### Linear thermal expansion coefficient at 300 K across crystals of the WC type: a screening study

One candidate at a time, the linear thermal expansion coefficient at 300 K of 11 crystals of the WC type is calculated with PBEsol in Quantum ESPRESSO 7.5 until one lies within 0.60 ×10⁻⁶/K of 26.85 ×10⁻⁶/K. The table below lists the bulk modulus for each candidate, taken from earlier calculations.

```
candidate  bulk modulus (GPa)
IrRu                      371
TaN                       365
LiMg                       25
ZrTe                      107
LiPd                       95
NbC                       287
TiSe                      130
WC                        412
WP                        261
AlAg                      107
AlCu                      125
```

Earlier results for crystals of the WC type show that those with a higher bulk modulus mostly have a smaller linear thermal expansion coefficient at 300 K, and this guides the choice.

1. For AlAg, the first candidate, the linear thermal expansion coefficient at 300 K comes out as 18.06 ×10⁻⁶/K.
2. Since the result is below the target, the next candidate has a lower bulk modulus. The choice is LiMg (25 GPa), which gives 26.63 ×10⁻⁶/K.

That value lies close enough to 26.85 ×10⁻⁶/K, and this crystal ends the search after two runs.